Goal: find, among 13 crystals of three elements, a crystal whose refractive index is within 0.040 of 2.328. The refractive index of each candidate is calculated separately with PBE in ABINIT. The candidates and their minimum direct gaps, as obtained in earlier calculations, are as follows.

| candidate | structure | minimum direct gap (eV) |
|---|---|---|
| SrTiO3 | cubic perovskite | 2.23 |
| Al2AsP | Cm | 1.75 |
| Al5GaN6 | P31m | 3.63 |
| KBH4 | F-43m | 6.43 |
| NaAlH4 | I4_1/a | 4.68 |
| ScPO4 | I4_1/amd | 4.78 |
| Al5InN6 | P31m | 2.94 |
| AlB2N3 | Imm2 | 3.31 |
| NaLiS | half-Heusler | 3.04 |
| BaTiO3 | R3m | 3.09 |
| CaCN2 | R-3m | 4.36 |
| InPS4 | I-4 | 2.42 |
| KNO3 | R3m | 3.00 |

Within crystals of three elements, earlier results link a larger minimum direct gap to a lower refractive index in most cases. Candidates are chosen with this in mind.

1. For KBH4, the first candidate, the refractive index comes out at 1.514.
2. That is too low, so a crystal with a smaller minimum direct gap comes next: Al5GaN6, with a minimum direct gap of 3.63 eV. It gives 2.172.
3. The last two results, on a straight line, place the target near a minimum direct gap of 2.97 eV. We take KNO3, the closest of the rest at 3.00 eV, and obtain 1.456.
4. The result for KNO3 moved away from the target, against the rule of thumb, so the minimum direct gap is not all that counts. The search continues. Since the value is below the target, the next candidate has a smaller minimum direct gap: Al2AsP at 1.75 eV, giving 2.960.
5. A straight line through the last two results puts the target at a minimum direct gap of about 2.28 eV. Of the remaining crystals, SrTiO3 comes nearest (2.23 eV) and gives 2.493.
6. From a straight line through the last two points, the target lies at a minimum direct gap of about 2.40 eV, so InPS4, the nearest remaining candidate at 2.42 eV, is next and gives 2.328.

With this result the crystal in question is found, after six runs.